Our goal is a volume per atom of 13.54 Å³, within 0.60 Å³, and the candidates are 11 crystals of space group I4_1/amd. Each is calculated separately with r2SCAN using GPAW 26.7.0.

Below, the candidates are listed together with their mean atomic mass, which is already known.

<table>
<tr><th>candidate</th><th>mean atomic mass (u)</th></tr>
<tr><td>ZrS2</td><td>51.78</td></tr>
<tr><td>HfSiO4</td><td>45.10</td></tr>
<tr><td>GeO2</td><td>34.88</td></tr>
<tr><td>SrGa2</td><td>75.69</td></tr>
<tr><td>AuBr</td><td>138.44</td></tr>
<tr><td>HfSiSe4</td><td>87.08</td></tr>
<tr><td>HfSiS4</td><td>55.80</td></tr>
<tr><td>LuNbO4</td><td>55.31</td></tr>
<tr><td>CaHfN2</td><td>61.65</td></tr>
<tr><td>CaSi2</td><td>32.08</td></tr>
<tr><td>AuCl</td><td>116.21</td></tr>
</table>

Since earlier results for crystals of space group I4_1/amd show that a higher mean atomic mass mostly goes with a larger volume per atom, the mean atomic mass of each candidate serves as a guide in choosing which one to try. Our first calculation is for AuCl, and it returns a volume per atom of 25.77 Å³. That result is too high, so a crystal with a lower mean atomic mass comes next: LuNbO4, whose mean atomic mass is 55.31 u. It gives 13.95 Å³. With that, the search is over, since this crystal matches the target within the tolerance after two runs.